Which share of Te replaced by Se gives TiWTe4 (single layer) a density of states near the Fermi level of 0.551 states/eV per atom? We accept any result within 0.010 states/eV per atom. To find out, we run PBEsol calculations in VASP 6.6.1. Keep in mind that only a few settings are available. They are 0, 25, 50, 75 and 100 %.

We begin at 75 %. The first run gives 0.592 states/eV per atom.

This value is too high. One run does not tell us which way to go. So we make a second run at 100 %, which gives 0.550 states/eV per atom.

That is what we wanted. The target of 0.551 states/eV per atom is reached within the tolerance, and the search ends after two runs.

If we interpolate between the runs, we can go one step further. Exactly 0.551 states/eV per atom would be reached near 99.4 %.